# Crystals of two elements with a given Debye temperature

For 12 crystals of two elements, the question is which one has a Debye temperature of 783.62 K within 20.00 K. Runs use BLYP with VASP, one crystal at a time.

Known mean nearest-neighbour distance of the candidates, from earlier calculations:

```
candidate          mean nearest-neighbour distance (Å)
YSe (zinc blende)                                2.811
AlP (wurtzite)                                   2.407
YSe (rock salt)                                  2.937
WB2 (P6/mmm)                                     1.985
AlSb (wurtzite)                                  2.739
MoB2 (P6/mmm)                                    1.985
YB6 (Pm-3m)                                      1.838
LaB6 (Pm-3m)                                     1.875
TiAl (P4/mmm)                                    2.848
GaP (wurtzite)                                   2.423
InP (wurtzite)                                   2.628
BP (wurtzite)                                    1.984
```

In earlier results for crystals of two elements, those whose mean nearest-neighbour distance is larger mostly have a lower Debye temperature. The selection follows this rule, restricted to crystals of two elements.

Starting with GaP, the calculated Debye temperature is 420.34 K. Below target, so a smaller mean nearest-neighbour distance is needed. LaB6, at 1.875 Å, gives 782.95 K. This matches the target of 783.62 K within the tolerance, so the crystal is the one looked for.